**Search of crystals of space group P4/mmm for a wanted formation energy**

To find a crystal among 9 crystals of space group P4/mmm with a formation energy of −1.7820 eV/atom (within 0.0800 eV/atom), I calculated candidates one at a time using MS-PBEl in VASP.

For each candidate, the volume per atom is available from earlier calculations:

| candidate | volume per atom (Å³) |
|---|---|
| In4CoPd | 20.568 |
| In4NiPd | 20.677 |
| BaAl2SnO6 | 10.866 |
| TaMo5 | 15.897 |
| NaSr2AuO4 | 15.284 |
| CeSnO4 | 12.405 |
| NbMo5 | 15.921 |
| CdSnS2 | 22.636 |
| TiTaAl6 | 15.881 |

For crystals of space group P4/mmm, earlier results suggest that a larger volume per atom usually comes with a higher formation energy, so the choice follows that trend.

For BaAl2SnO6, the first candidate, the calculation gives −2.1756 eV/atom.

Too low. Moving to a larger volume per atom, the next candidate is NaSr2AuO4 at 15.284 Å³, giving −1.7850 eV/atom.

It falls within the tolerance, so the crystal has been found.